### Adjusting the biaxial strain in the (0001) plane to set the density of ScBO3 (R-3c)

Let us ask at what biaxial strain in the (0001) plane the density of ScBO3 (R-3c) equals 3.26 g/cm³, allowing a tolerance of 0.01 g/cm³. The answer comes from calculations with MACE-MPA-0, made in MACE 0.3.16. For this question the available settings are 0, +1.2, +2.4 and +3.6 %, and the answer must be drawn from among them.

Starting at 0 %, we find 3.34 g/cm³. The value so far is too high. Since stretching a crystal usually lowers its density, the next setting lies on the side that corrects this, and it is +2.4 %. It gives 3.26 g/cm³. The result meets the target of 3.26 g/cm³ within the tolerance, which ends the search after two runs.